At what biaxial strain in the (100) plane does the maximum zone-centre phonon frequency without LO shift of SnO2 (rutile) come to 752 cm⁻¹, within 1 cm⁻¹? The runs below, done with r2SCAN in the unnamed plane-wave code, answer this. I should say that runs are possible at -0.75, 0, +0.75 and +1.5 % and at nothing in between.

Starting at 0 %, the result was 764 cm⁻¹. This is above the target, but a single run doesn't show which way to move. A second run at −0.75 % gave 769 cm⁻¹.

Going by a straight line through the last two points, the target should be reached near +1.80 %. The nearest available setting, +1.5 %, gave 752 cm⁻¹. This result is close enough to 752 cm⁻¹, so no further runs are needed. The search took three runs in total.